Screening of crystals of three elements for a target volume per atom

The 12 candidates are crystals of three elements, and the aim is a volume per atom of 17.745 Å³ within 0.600 Å³. Calculations use PET-OMat-S in UPET, one candidate per run. For guidance, the already known mean atomic mass of every candidate is tabulated below.

| candidate | structure | mean atomic mass (u) |
|---|---|---|
| BaFe2As2 | I4/mmm | 79.8 |
| ZrHfSi4 | F222 | 63.7 |
| ZnCd3O4 | P-43m | 58.3 |
| Mg2As2O7 | C2/m | 28.2 |
| NiCu2Ag | R-3m | 73.4 |
| GeSnC3 | Cm | 45.5 |
| Zr3V3C4 | P3m1 | 47.5 |
| Ga8Sb3As5 | Cm | 81.1 |
| CaZnSn2 | P4/mmm | 85.7 |
| Al5Co2Pt3 | C2/m | 83.8 |
| ZnSiSb2 | P3m1 | 84.2 |
| GePb3Se4 | P4/mmm | 126.3 |

Previous results for crystals of three elements indicate that a higher mean atomic mass mostly comes with a larger volume per atom. Candidates were chosen with this in mind.

A first calculation, for GeSnC3, gives 12.372 Å³. The result is too low, so a crystal with a higher mean atomic mass is taken next: NiCu2Ag, with 73.4 u. It gives 13.115 Å³. Below target, so the next candidate has a higher mean atomic mass: CaZnSn2 at 85.7 u, giving 24.682 Å³. A straight line through the last two points meets the target at a mean atomic mass of about 78.3 u. BaFe2As2 is taken as nearest, at 79.8 u, and gives 20.140 Å³. The search ends without a match. From the results so far and the rule of the search, the wanted crystal should have a mean atomic mass between 73.4 u and 79.8 u, but none of the untried candidates falls in that range. The closest result was that of BaFe2As2, at 20.140 Å³.